It was to be determined which of 9 crystals of space group I-42m has a bulk modulus of 73.68 GPa within 0.70 GPa. Candidates were calculated one after the other using UPET at the PET-OMAD-S level. The mean nearest-neighbour distance of each candidate is known from earlier calculations and is listed below.

| candidate | mean nearest-neighbour distance (Å) |
|---|---|
| In4As3P | 2.5865 |
| GaCd2AgSe4 | 2.4996 |
| AlIn3As4 | 2.5306 |
| ZnCu2GeSe4 | 2.3855 |
| Ga4AsP3 | 2.3651 |
| InCd2AgSe4 | 2.6125 |
| Sc2CuAgS4 | 2.3477 |
| Li4Cu3AgS4 | 2.3951 |
| Al4Sb3As | 2.5515 |

The selection is guided by earlier results for crystals of space group I-42m, in which a larger mean nearest-neighbour distance mostly went with a lower bulk modulus.

AlIn3As4 was calculated first, yielding a bulk modulus of 56.31 GPa.

The value falls short of the target. Accordingly, Ga4AsP3, whose mean nearest-neighbour distance is smaller at 2.3651 Å, was calculated next and yielded 73.66 GPa.

This crystal is therefore the one that was sought, and the search is ended.